We look for a Young's modulus of 313.76 GPa, to within 7.00 GPa, among 11 crystals of space group P4mm that contain germanium, calculating the candidates one by one with PBEsol in the unnamed code. Before starting, we gather the formation energies of the candidates from earlier calculations, as shown in the table below.

| candidate | formation energy (eV/atom) |
|---|---|
| TiTaV2Ge2 | -0.54 |
| ZrTaV2Ge2 | -0.58 |
| TaWSi2Ge2 | -0.30 |
| Ni2Ir2SiGe | -0.35 |
| Ta2Si3Ge | -0.44 |
| HfTaV2Ge2 | -0.56 |
| TiWSi2Ge2 | -0.33 |
| TiWGe2 | -0.24 |
| IrRuSiGe | -0.36 |
| VIrRuGe | -0.26 |
| Pt2SiGe | -0.53 |

Previous results for crystals of space group P4mm that contain germanium point to a simple trend, in which those with a higher formation energy mostly also have a higher Young's modulus. The choice of candidates follows this trend.

1. We start with TaWSi2Ge2, which gives 372.01 GPa.
2. The value is too high. IrRuSiGe has a lower formation energy, namely -0.36 eV/atom, so it comes next, giving 170.96 GPa.
3. A linear estimate from the last two results places the target near a formation energy of -0.32 eV/atom. The closest remaining candidate is TiWSi2Ge2, at -0.33 eV/atom, which gives 316.22 GPa.

With this result inside the tolerance, the search has found its crystal after three runs.